Among 8 crystals of space group P3m1 that contain ruthenium, we look for a density of states near the Fermi level of 0.989 states/eV per atom within 0.020 states/eV per atom. Candidates are run one after another, with PBE in SIESTA. All crystal structures had been relaxed with PBEsol before these calculations.

Known values of the mean atomic mass for the candidates:

| candidate | mean atomic mass (u) |
|---|---|
| NiRu2SiGe2 | 72.36 |
| CoPdRuSi6 | 48.33 |
| Al6CoRu3 | 52.40 |
| Rh3Ru7 | 101.62 |
| CoPtRuSi6 | 58.18 |
| Co5Ru3 | 74.73 |
| CoIrRuSi6 | 57.86 |
| CoNiRuSi6 | 43.02 |

We use a trend from earlier results for crystals of space group P3m1 that contain ruthenium: where the mean atomic mass is higher, the density of states near the Fermi level is mostly higher.

We start with NiRu2SiGe2, which gives 0.961 states/eV per atom. The value is below the target. We move to a higher mean atomic mass and try Co5Ru3 (74.73 u), which gives 0.998 states/eV per atom. That is the crystal we were after. The search ends.